# Finding the share of Se replaced by S at which NbW3Se8 (Pm) reaches a target volume per atom

Using VASP 6.6.1 with r2SCAN+D3(BJ), the search determines the share of Se replaced by S at which the volume per atom of NbW3Se8 (Pm) equals 19.48 Å³, within a tolerance of 0.10 Å³. Calculations are limited to a fixed set of settings, namely 0, 12.5, 62.5, 75 and 100 %.

The first run, at 100 %, gives 18.53 Å³. With the starting setting at the edge of what is available and its result below the target, the search can only proceed in one direction. It moves to 62.5 %, where the calculation returns 19.45 Å³. The value is close enough to the target, and the workflow ends the search at this point.